The candidates are 12 titanium vacancies. The goal is a defect formation energy of 0.91 eV, within 0.20 eV. We calculate the defect formation energy of one candidate after another, with PET-MAD-S 1.6 in UPET 0.3.1.

The table below gives the outward shift of the neighbours for each candidate. The values come from earlier calculations.

| candidate | crystal structure | defect | mean outward shift of neighbours (Å) |
|---|---|---|---|
| CaTiB4C4 | P4/m | Ti vacancy, cell of 39 atoms | 0.03 |
| Ti2CN | P4/mmm | Ti vacancy (next to 2 C and 4 N), cell of 31 atoms | 0.07 |
| HfTi3N4 | R-3m | Ti vacancy (site 2 of 2), cell of 31 atoms | 0.08 |
| ZrTi3N4 | Pm-3m | Ti vacancy, cell of 31 atoms | 0.09 |
| HfTiCN | R3m | Ti vacancy, cell of 27 atoms | 0.10 |
| Ti2O | CdI2 type | Ti vacancy, cell of 26 atoms | 0.10 |
| HfTiN2 | P4/mmm | Ti vacancy, cell of 31 atoms | 0.09 |
| Ti5Nb3Si8 | Cmmm | Ti vacancy (site 3 of 3), cell of 31 atoms | -0.08 |
| Ti5Ga4 | P6_3/mcm | Ti vacancy (11-fold site), cell of 35 atoms | -0.10 |
| TiTaAl4 | Amm2 | Ti vacancy, cell of 35 atoms | -0.03 |
| HfTi3Si8 | C222 | Ti vacancy (site 1 of 2), cell of 23 atoms | -0.05 |
| TiPd2MoSi4 | P4/mmm | Ti vacancy, cell of 31 atoms | -0.06 |

The rule for titanium vacancies is simple. A larger outward shift of the neighbours mostly comes with a higher defect formation energy. So outward shift of the neighbours guides the search.

The Ti vacancy in Ti5Nb3Si8 is calculated first. Its defect formation energy is 1.67 eV. The value is too high. A smaller outward shift of the neighbours should help, so we try the Ti vacancy in Ti5Ga4 (-0.10 Å). It gives 0.79 eV. This is the crystal we were looking for.